### Search over pressure for a set minimum direct gap of CaZn2O3 (P3m1)

At what pressure does the minimum direct gap of CaZn2O3 (P3m1) reach 1.235 eV, within 0.006 eV? To be settled by LDA calculations in FLEUR MaX-R8.1. The crystal structures used here come from relaxations done with PBEsol. Possible settings for the runs: 0, 3, 6 and 12 GPa only.

Run 1, at 6 GPa, gives 1.274 eV. Too high so far, and one run does not show which way to move. Second run at 12 GPa: 1.315 eV. From a linear estimate the target lies at about 0.3 GPa. The run at 0 GPa, as near as is available, gives 1.220 eV. The last two runs, joined by a straight line, meet the target at roughly 1.9 GPa. Using 3 GPa, the nearest available, gives 1.249 eV. The target of 1.235 eV lies between the results of the neighbouring settings 0 GPa and 3 GPa. Both fall outside tolerance, so the search stops here. 3 GPa is the nearer, at 1.249 eV. A straight line between them meets the target at roughly 1.6 GPa.